### Target Debye temperature in crystals of space group Pmm2 that contain phosphorus

The aim is to find which of 11 crystals of space group Pmm2 that contain phosphorus has a Debye temperature of 328.8 K, within 9.0 K. The Debye temperature is calculated for one candidate at a time with PET-OMat-S in UPET. The following values of the volume per atom come from earlier calculations on the candidates.

| candidate | volume per atom (Å³) |
|---|---|
| AlGaBiP | 26.6 |
| Al8As7P | 23.2 |
| Ga5InP6 | 21.7 |
| Al6Sb3AsP2 | 25.6 |
| TaCrMo2P4 | 14.3 |
| GaAuAsP | 22.6 |
| In4BiSbP2 | 32.1 |
| Ga6As4PN | 20.9 |
| AlGaSbP | 25.2 |
| Al3Ga3As2P4 | 21.8 |
| Al5GaAs3P3 | 22.2 |

The candidates are crystals of space group Pmm2 that contain phosphorus. For such crystals of space group Pmm2 that contain phosphorus, earlier results link a larger volume per atom with a lower Debye temperature in most cases. The choice relies on this link.

The first candidate is Al5GaAs3P3, with a Debye temperature of 426.0 K. Above target. Next is AlGaBiP, chosen for its larger volume per atom (26.6 Å³), with the result 268.0 K. Joining the two most recent results by a straight line indicates a volume per atom of about 24.9 Å³. Among those left, AlGaSbP (25.2 Å³) lies nearest and gives 331.8 K. This crystal is the one that was looked for, and the search ends here.